At which biaxial strain in the (100) plane does Si3Ge4Sn3 (Cm) reach a mean nearest-neighbour distance of 2.506 Å, within 0.002 Å? PBE calculations in VASP answer this. Runs are possible only at -1.6, -0.8, 0, +0.8 and +1.6 %.

A first run at 0 % yields 2.523 Å.

Value too high. Since stretching a crystal usually moves its atoms apart, next: -1.6 %, giving 2.505 Å.

This is within the tolerance of the target, so the search ends.

Between the runs, an interpolation puts exactly 2.506 Å at about -1.511 %.